It is to be determined at which biaxial strain in the (0001) plane the mean nearest-neighbour distance of WSe2 (P6_3/mmc) reaches 2.539 Å, within 0.001 Å. This is answered by calculations with LDA in SIESTA 5.4.2. The available settings are limited to 0, +1, +2 and +3 %, and no runs are possible at other values.

The initial setting is +3 %, for which the calculation gives 2.551 Å.

The next setting is +1 %, since the value so far is too high and stretching a crystal usually moves its atoms apart. The run with +1 % returns 2.538 Å.

The target is met at +1 %, where the value is 2.538 Å. The search required two runs.